## Tuning the net spin moment per atom of Fe (bcc) by thickness of a film with (001) faces

We search for the thickness of a film with (001) faces that brings the net spin moment per atom of Fe (bcc) to 2.35 μB. The tolerance is 0.02 μB. All runs use PBEsol in GPAW 26.7.0. The crystal structures were relaxed beforehand with PBE. Runs are possible only at 5.7, 9.9, 14.2 and 18.5 Å.

The first run, at 14.2 Å, gives 2.40 μB. The value is too high. With one point the direction is unclear. At 5.7 Å, the second run gives 2.72 μB. The result moved away from the target. Reversing the direction, we run at 18.5 Å and get 2.34 μB. This is within the tolerance of the target, 2.35 μB. The search ends here, after three runs.